## Searching crystals of three elements for a given band gap

Which of 13 crystals of three elements has a band gap of 2.46 eV, within 0.20 eV? The band gap was calculated for one candidate at a time with HSE06 in VASP 6.6.1.

The formation energy of each candidate is known from earlier calculations and is listed in the table below.

\begin{tabular}{lr}
\hline
candidate & formation energy (eV/atom) \\
\hline
LaLuS3 (Pnma) & -2.348 \\
CsZnP (P-6m2) & -0.453 \\
AlBiO3 (R3c) & -2.134 \\
ScAuSe2 (R-3m) & -1.231 \\
Zn6Te5S (P31m) & -0.642 \\
Sr2NF (Fd-3m) & -1.907 \\
BaSiF6 (R-3m) & -3.708 \\
AlInO3 (R3c) & -2.370 \\
Ca2MgO3 (P-3m1) & -2.886 \\
HfGeO4 (I4\_1/amd) & -2.757 \\
ZrSiS4 (I4\_1/amd) & -1.126 \\
TaGaO4 (P2/c) & -2.562 \\
AlCuTe2 (I-42d) & -0.513 \\
\hline
\end{tabular}

Among crystals of three elements, a higher formation energy has in earlier results mostly gone together with a smaller band gap, and the search makes use of this.

The first candidate is TaGaO4, whose band gap comes out as 5.15 eV. The value lies above the target. ScAuSe2, whose formation energy is higher at -1.231 eV/atom, is therefore calculated next and gives 1.79 eV. As the result falls short of the target, the search moves to a lower formation energy. The next candidate, Sr2NF (-1.907 eV/atom), yields 2.49 eV. This crystal meets the target within the tolerance and is the one sought.